Using MACE with MACE-MPA-0, we search for the pressure at which CoSi2 (fluorite) reaches a mean nearest-neighbour distance of 2.2713 Å, within 0.0030 Å. Calculations are available only at the following settings: 0, 5, 10, 15 and 20 GPa.

At 10 GPa, the first calculation gives 2.2930 Å.

The value so far is too high. Since pressure usually brings the atoms closer together, the next setting should lie on the side this indicates, so we try 20 GPa. It gives 2.2611 Å.

A straight line through the last two runs reaches the target at about 16.8 GPa. The nearest available setting is 15 GPa, which gives 2.2768 Å.

Neither 15 GPa nor 20 GPa reaches 2.2713 Å within the tolerance, although the target lies between their results and no setting lies between them. We therefore report 15 GPa, with 2.2768 Å, as the closest. Linear interpolation suggests the target would be met at about 16.8 GPa.

For reference, the runs described above are collected in the following table, in the order they were carried out.

```json
[
  {"pressure (GPa)": 10, "mean nearest-neighbour distance (Å)": 2.2930},
  {"pressure (GPa)": 20, "mean nearest-neighbour distance (Å)": 2.2611},
  {"pressure (GPa)": 15, "mean nearest-neighbour distance (Å)": 2.2768}
]
```